YAlO3 (Imma): finding the biaxial strain in the (001) plane that gives a chosen band gap

Using PBE in VASP, I searched for the biaxial strain in the (001) plane that brings the band gap of YAlO3 (Imma) to 4.496 eV, within 0.005 eV. The geometries were relaxed with PBEsol in a separate step before I ran these calculations. The settings are limited to -2, -1, 0, +1 and +2 %, so any run has to use one of them.

The search began at 0 %, with a result of 4.433 eV. The value is too low, and one run alone does not show the direction. A second run at +1 % gave 4.479 eV. The last step went the right way but not far enough, so I went on to +2 %. It gave 4.506 eV. No setting met the tolerance. The target of 4.496 eV lies between the results for +1 % and +2 %, which are neighbouring settings, but neither result is close enough. The closer of the two is +2 %, at 4.506 eV. A straight line between the two results reaches the target at about +1.6 %.